Which of the crystals of space group P-6 has the wanted density

Goal: a density of 10.90 g/cm³, with a tolerance of 0.30 g/cm³. Candidates: 14 crystals of space group P-6. Method: PET-OMAD-S in UPET, one crystal per run. Known in advance, the mean atomic mass of each candidate is listed below:

| candidate | mean atomic mass (u) |
|---|---|
| Zr3Si3P8 | 43 |
| NbAlWN3 | 58 |
| Ta2NbN3 | 83 |
| Ru6SiGe2 | 87 |
| TaReMoP3 | 93 |
| NbV2N3 | 39 |
| Zr3Si3N8 | 34 |
| Zn3Ag3AsP2 | 73 |
| Y3AgTeSeS3 | 75 |
| Ti6GaSiB | 44 |
| Pd4SiGe | 88 |
| TaNbN2 | 75 |
| Hf3Ge3N8 | 62 |
| KY3TeSeS3 | 68 |

In earlier results on crystals of space group P-6, mean atomic masses and densities mostly rise together: a higher mean atomic mass, a higher density. That guides the choice.

1. To begin, NbAlWN3 was calculated. It gives 9.01 g/cm³.
2. The last result is below the target, so the search moves to a higher mean atomic mass. KY3TeSeS3, with 68 u, gives 2.86 g/cm³.
3. The rule of thumb fails for KY3TeSeS3, whose result drifted from the target. More than mean atomic mass is at work. To bring the value up, the next candidate has a higher mean atomic mass: TaReMoP3 (93 u). It returns 10.70 g/cm³.

Done in three runs: this crystal is the one that was looked for.